At which biaxial strain in the (001) plane does the volume per atom of Fe2CoPt (Pmm2) come to 12.771 Å³, within 0.010 Å³? Calculations with PBE in Quantum ESPRESSO are used to answer this. Calculations are available only at the following settings: -0.8, 0, +0.8 and +1.6 %.

The search begins at 0 %, which gives 12.747 Å³.
It is known that stretching a crystal usually gives it more volume. With the current value too low, the next run therefore uses +1.6 % and returns 12.883 Å³.
Since the target falls between the values at 0 % and +1.6 %, +0.8 % is tried next. It gives 12.810 Å³.
The target of 12.771 Å³ is bracketed by the neighbouring settings 0 % and +0.8 %, but neither result lies within the tolerance. The closest is 0 %, which gives 12.747 Å³. A linear interpolation between the two results suggests that the target would be reached at around +0.30 %. No setting is therefore selected.